Calculations with PBEsol in VASP 6.6.1 serve to find the biaxial strain in the (0001) plane at which the density of La2LuYO6 (P3m1) equals 7.573 g/cm³ within 0.008 g/cm³. Runs could be performed at -3, -2, -1 and 0 % and at no other settings.

The initial run at 0 % yields 7.405 g/cm³. Since stretching a crystal usually lowers its density and the present value is too low, −2 % is the natural next setting. It yields 7.513 g/cm³.

Drawn through the last two runs, a straight line meets the target at about −3.1 %. The next run is at −3 %, the nearest setting, and gives 7.574 g/cm³. The search thus ends after three runs, the target of 7.573 g/cm³ being met within the tolerance.

All runs are collected in the table below, in chronological order.

| strain (%) | density (g/cm³) |
|---|---|
| 0 | 7.405 |
| −2 | 7.513 |
| −3 | 7.574 |